Among 12 crystals of four elements, we look for a shear modulus of 44.2 GPa, to within 5.0 GPa, running PET-MAD-S 1.6 in UPET for one candidate after another. Known values of the mean nearest-neighbour distance, from earlier calculations, for each candidate:

| candidate | structure | mean nearest-neighbour distance (Å) |
|---|---|---|
| Al5SbAs2P2 | Imm2 | 2.4484 |
| HfTi4CN4 | R3m | 2.1446 |
| SrTaNb2C6 | Cm | 1.7171 |
| SrAgSeCl | P4/nmm | 2.8571 |
| Ge3Sn3P5N3 | P-6 | 2.1372 |
| InTlAg2S4 | I-4 | 2.5096 |
| Al2GaSb2P | Cm | 2.4777 |
| K2Na2PBr | P4mm | 2.9918 |
| LuScAsP | I-4m2 | 2.7194 |
| TaNb3As2N2 | Cm | 2.3481 |
| GaIn5Sb3As3 | Pm | 2.6514 |
| Al2GaIn2As5 | Cm | 2.4870 |

The choice is guided by earlier results for crystals of four elements: where the mean nearest-neighbour distance is larger, the shear modulus is mostly lower.

A first calculation, for TaNb3As2N2, returns 139.7 GPa. With the value too high, K2Na2PBr is tried next for its larger mean nearest-neighbour distance of 2.9918 Å. Result: 8.6 GPa. Drawing a straight line through the last two points suggests a mean nearest-neighbour distance of roughly 2.8170 Å, so SrAgSeCl (2.8571 Å) is next. It gives 19.0 GPa. Linear estimate: a mean nearest-neighbour distance near 2.5307 Å. The closest remaining candidate is InTlAg2S4 at 2.5096 Å, which yields 11.4 GPa. Contrary to the rule of thumb, InTlAg2S4 takes the result away from the target, showing that mean nearest-neighbour distance is not the whole story. Searching continues. With the value too low, Al5SbAs2P2 is tried next for its smaller mean nearest-neighbour distance of 2.4484 Å. Result: 39.3 GPa. The search ends here, after five runs: this crystal meets the target, 44.2 GPa.